# MgO (wurtzite): search over pressure for a target minimum optical phonon frequency

Goal: a minimum optical phonon frequency of 290.6 cm⁻¹ (within 0.4 cm⁻¹) for MgO (wurtzite), to be reached by adjusting the pressure. All runs used PBEsol in Quantum ESPRESSO 7.5. The runs were limited to 0, 1.5, 3, 4.5 and 6 GPa. No other settings were possible.

The first run, at 1.5 GPa, gave 289.6 cm⁻¹. Too low. With only one point the direction was not known, so a second run followed at 0 GPa, giving 190.6 cm⁻¹. The change went away from the target. Reversed to 3 GPa, which gave 290.8 cm⁻¹. The search ended here, since the result was inside the tolerance. Total: three runs.